Biaxial strain in the (0001) plane required for a target mean nearest-neighbour distance in Si9Sn7 (R3m)

Si9Sn7 (R3m): the biaxial strain in the (0001) plane is sought at which the mean nearest-neighbour distance equals 2.455 Å within 0.003 Å. Runs use LDA in CP2K 2026.2. Runs are available only at -4.5, -3, -1.5 and 0 %.

The search begins at 0 %, with a result of 2.461 Å. The result so far is too high, and stretching a crystal usually moves its atoms apart. This points to -1.5 %, which gives 2.446 Å. Result: no suitable setting. The target, 2.455 Å, is bracketed by -1.5 % and 0 %, which are adjacent among the available settings. Neither is within tolerance. The nearest value, 2.461 Å, comes from 0 %. Interpolating linearly gives about -0.6 %.